## Which thickness of a film with (11-20) faces brings the mean nearest-neighbour distance of AlP (wurtzite) to a set value

The question is which thickness of a film with (11-20) faces gives AlP (wurtzite) a mean nearest-neighbour distance of 2.3409 Å, to within 0.0010 Å, and it is answered by r2SCAN calculations in the unnamed code. Here the available settings are 5.8, 9.7, 13.5 and 17.4 Å, and results exist for no others.

At 9.7 Å, the first run gives a value of 2.3337 Å. Since the result is too low and a single point gives no direction, a second run at 17.4 Å is needed. It yields 2.3465 Å. The results at 9.7 Å and 17.4 Å lie on either side of the target. A run at 13.5 Å, between these settings, gives 2.3406 Å. Since this lies within the tolerance of the target value, we stop here, having made three runs in total.